Among 10 crystals that contain magnesium, which one has a maximum zone-centre phonon frequency without LO shift of 621.23 cm⁻¹, within 10.00 cm⁻¹? SevenNet-l3i5 calculations in SevenNet are run for one candidate at a time.

Known bulk modulus, taken from earlier calculations, per candidate:

```
candidate,structure,bulk modulus (GPa)
Mg3ZnF8,Cmmm,90.5
Mg4AsI5,P-62m,24.1
Mg2Cd2SeS3,P3m1,50.3
MgCdPb2Sb4,I-4,29.7
Mg5Zn2O7,R-3m,150.1
Mg6Te4SeS,P3,35.3
MgCdGeSnO6,R3,134.7
MgTiInC,P-6m2,70.5
MgZnCdS3,P3m1,57.7
MgBeSi2As4,I-4,64.5
```

For crystals that contain magnesium, bulk modulus and maximum zone-centre phonon frequency without LO shift mostly rise together: a higher bulk modulus, a higher maximum zone-centre phonon frequency without LO shift. This guides which candidate comes next. First candidate: MgTiInC, with 494.68 cm⁻¹. The result is below the target. Mg3ZnF8 has a higher bulk modulus (90.5 GPa) and is tried next. It gives 491.81 cm⁻¹. Mg3ZnF8 goes against the rule of thumb. Its result is further from the target. The bulk modulus alone does not decide. The search continues. We are below the target, so we go to MgCdGeSnO6, whose bulk modulus is higher at 134.7 GPa. This gives 625.79 cm⁻¹. This is the crystal searched for. The search ends.